# Finding the share of Cl replaced by I that gives CsTiCl3 (cubic perovskite) its wanted formation energy

The aim is to find the share of Cl replaced by I at which CsTiCl3 (cubic perovskite) attains a formation energy of -1.502 eV/atom, to within 0.030 eV/atom. Calculations with PBEsol in CP2K provide the answer. Runs are available at 0, 33.3, 66.7 and 100 % and at no other settings.

At 100 %, the first calculation yields -1.175 eV/atom. With the first run at the edge of the range and its value too high, every remaining candidate lies on one side. The search turns to 33.3 % and obtains -1.506 eV/atom. The value now falls within the tolerance, which ends the search after two runs.